Searching crystals of two elements for a given basal-plane product of resistivity and mean free path

Which of 10 crystals of two elements has a basal-plane product of resistivity and mean free path of 19.23 ×10⁻¹⁶ Ω m², within 0.60 ×10⁻¹⁶ Ω m²? We calculate the basal-plane product of resistivity and mean free path with PBEsol in Quantum ESPRESSO, one candidate at a time. Earlier calculations give the volume per atom of each candidate, as the following table lists.

```
candidate  structure  volume per atom (Å³)
TiN        rock salt                  9.29
CoPd          P4/mmm                 12.74
BaAl4         I4/mmm                 22.95
AgBi          P4/mmm                 23.35
TiCu          P4/mmm                 13.64
Li3Ga2          R-3m                 14.68
NbAl3         I4/mmm                 15.63
AlAg            R-3m                 16.21
CuRh            R-3m                 12.61
NiCu2         I4/mmm                 10.90
```

Earlier results for crystals of two elements show that those with a larger volume per atom mostly have a larger basal-plane product of resistivity and mean free path. This guides the choice of candidates. For CoPd, our first candidate, the calculation yields 6.24 ×10⁻¹⁶ Ω m². We are below the target and move to AlAg, whose volume per atom of 16.21 Å³ is larger. This gives 7.43 ×10⁻¹⁶ Ω m². The value lies below the target. We therefore choose BaAl4, with a larger volume per atom of 22.95 Å³, and obtain 19.40 ×10⁻¹⁶ Ω m². The result meets the target of 19.23 ×10⁻¹⁶ Ω m², so this crystal is the one sought.